Protocol: the biaxial strain in the (001) plane needed for a target maximum zone-centre phonon frequency without LO shift of HfSnO4 (Cmmm)

The question is at which biaxial strain in the (001) plane the maximum zone-centre phonon frequency without LO shift of HfSnO4 (Cmmm) reaches 729.66 cm⁻¹, within 2.00 cm⁻¹. I answer it with PBEsol calculations in SIESTA. I can run the calculations only at the following settings: 0, +0.8, +1.6 and +2.4 %.

At 0 %, the first calculation yields 757.99 cm⁻¹. +0.8 % is my second choice: the first run sat at one end of the available settings and returned a value that was too high, so the remaining options all lie on one side. The run with +0.8 % gives 745.05 cm⁻¹.

The linear estimate from the last two runs is about +1.75 %. The closest setting is +1.6 %. It gives 730.66 cm⁻¹. With this the target is met, and I close the search after three runs.